## Crystals of two elements with a prescribed maximum atomic spin moment

Among 10 crystals of two elements, the one sought has a maximum atomic spin moment of 3.75 μB, allowing 0.10 μB. Its maximum atomic spin moment is obtained candidate by candidate with LDA in CP2K 2026.2. All structures were first relaxed with PBE. The table lists the density of states near the Fermi level for each candidate, known from earlier calculations.

| candidate | structure | DOS within 0.2 eV of the Fermi level (states/eV per atom) |
|---|---|---|
| CrSe | NiAs type | 0.534 |
| CrSe | zinc blende | 0.702 |
| Fe4Co | Fmmm | 0.655 |
| Fe3Ni | Cu3Au type | 1.139 |
| Fe2Ni | P-3m1 | 1.259 |
| CrSb | NiAs type | 0.546 |
| FeGe | P6/mmm | 0.842 |
| CrAs | NiAs type | 0.596 |
| ZrNi5 | F-43m | 1.195 |
| MnO | rock salt | 0.417 |

Earlier results for crystals of two elements show that those with a higher density of states near the Fermi level mostly have a smaller maximum atomic spin moment. This guides the choice among the candidates.

For ZrNi5, the first candidate, the calculation gives 0.28 μB.

The value is below the target. A candidate with a lower density of states near the Fermi level, MnO at 0.417 states/eV per atom, gives 4.64 μB.

The last two points, taken on a straight line, suggest a density of states near the Fermi level of about 0.576 states/eV per atom. The best remaining match is CrAs, with 0.596 states/eV per atom, and its result is 2.78 μB.

From a linear estimate the target lies near a density of states near the Fermi level of 0.503 states/eV per atom. Among the candidates left, CrSe (NiAs type) at 0.534 states/eV per atom is closest. It returns 3.98 μB.

Linear estimate: a density of states near the Fermi level near 0.546 states/eV per atom. The closest remaining candidate is CrSb, at 0.546 states/eV per atom, with a result of 3.20 μB.

No match was found. Judging by the results gathered and the rule used to steer the search, the expected density of states near the Fermi level lies between 0.534 states/eV per atom and 0.546 states/eV per atom, but none of the candidates not yet tried falls within it. Of the crystals computed, CrSe (NiAs type) came closest, at 3.98 μB.